Which of 12 crystals of space group R3 had a band gap of 4.349 eV, within 0.200 eV? To find out, we calculated the band gap of one candidate at a time, using MS2 in GPAW. We did not relax the structures in this step. They had already been relaxed with PBEsol.

To guide the search, we used the mean atomic mass, which was already known for all candidates. The table below gives it.

```
candidate   mean atomic mass (u)
AlInO3                     37.96
Co4Si3Ge                   49.08
Li2WGeS6                   46.27
ScInO3                     41.55
ZrCdAu6Se6                132.81
GaIn3O6                    51.02
NaLiNb2O6                  31.17
Al3InO6                    29.18
Al2Se3                     58.18
Sc2AlGaO6                  28.26
Co4SbAs3S4                 59.21
ZnCdSn2O6                  51.12
```

Our choice was guided by earlier results for crystals of space group R3. In those, a higher mean atomic mass had mostly come with a smaller band gap.

We began with AlInO3 and obtained a band gap of 2.903 eV.

The last value was too low, so we looked for a lower mean atomic mass. With 28.26 u, Sc2AlGaO6 fit, and it gave 4.921 eV.

A straight line through the last two results put the target at a mean atomic mass of about 31.01 u. Of the candidates left, NaLiNb2O6 came nearest (31.17 u), and it gave 3.445 eV.

The result was below the target. We therefore picked Al3InO6, with a lower mean atomic mass of 29.18 u, and got 4.026 eV.

This search did not find a crystal, and it is worth seeing why it stopped. The results so far, read through the search rule, placed the wanted mean atomic mass between 28.26 u and 29.18 u, and no untried candidate lay in that range. The closest one was Al3InO6, with 4.026 eV. In total the search took four runs.